# NiGe (Pnma): tuning the lattice parameter b through the pressure

The task is to find the pressure that brings the lattice parameter b of NiGe (Pnma) to 3.4725 Å, within 0.0020 Å. Each run is a calculation with PBE in SIESTA 5.4.2. Runs are possible at 0, 3, 6 and 9 GPa, and at no other setting.

The search starts at 0 GPa, which gives 3.4766 Å.
So far the result is too high. It is known that pressure usually shortens the lattice parameters. The search therefore moves to 3 GPa. The value there is 3.4670 Å.
The target of 3.4725 Å falls between the results of 0 GPa and 3 GPa, which are adjacent settings. Both miss the tolerance. We therefore report 0 GPa as the closest, with 3.4766 Å. A linear estimate gives about 1.3 GPa for the target.